This search looks for the strain along [11-20] under uniaxial stress that brings the Fermi velocity of HfTeS (P3m1) to 4.08 ×10⁵ m/s within 0.03 ×10⁵ m/s, using GPAW 26.7.0 with PBE+D3(BJ). Only the following settings are available for runs: -2, -1, 0, +1 and +2 %.

To begin, we calculate at 0 %. The result is 3.85 ×10⁵ m/s. We are below the target, but one run does not give us a slope. At +1 %, the next run gives 3.75 ×10⁵ m/s. A straight line through the last two runs reaches the target at about −2.3 %. The nearest available setting is −2 %, which gives 4.18 ×10⁵ m/s. The last two results, joined by a straight line, point to about −1.3 %. Running at the nearest available setting, −1 %, gives 4.02 ×10⁵ m/s. The search ends without a match. The target 4.08 ×10⁵ m/s lies between the results for −2 % and −1 %, which are neighbouring settings, but neither result is within the tolerance. The closest is −1 %, with 4.02 ×10⁵ m/s. A straight line between the two results reaches the target at about −1.4 %.

Every run so far appears in the table below, in the order in which it was made.

| strain (%) | mean Fermi velocity (×10⁵ m/s) |
|---|---|
| 0 | 3.85 |
| 1 | 3.75 |
| −2 | 4.18 |
| −1 | 4.02 |